### Solution: choosing the biaxial strain in the (001) plane that gives Ba3HfTi2O9 (Pmm2) its wanted volume per atom

Problem: at which biaxial strain in the (001) plane does the volume per atom of Ba3HfTi2O9 (Pmm2) reach 13.958 Å³, within 0.020 Å³? Calculations with PBE in VASP 6.6.1 answer this. Results can be obtained for -0.8, 0, +0.8 and +1.6 %, and for no other settings.

A first calculation at -0.8 % yields 13.705 Å³. So far the result is too low, and stretching a crystal usually gives it more volume. This points to +0.8 % as the next setting. It gives 13.945 Å³. The search therefore ends here, after two runs, with a result close enough to 13.958 Å³.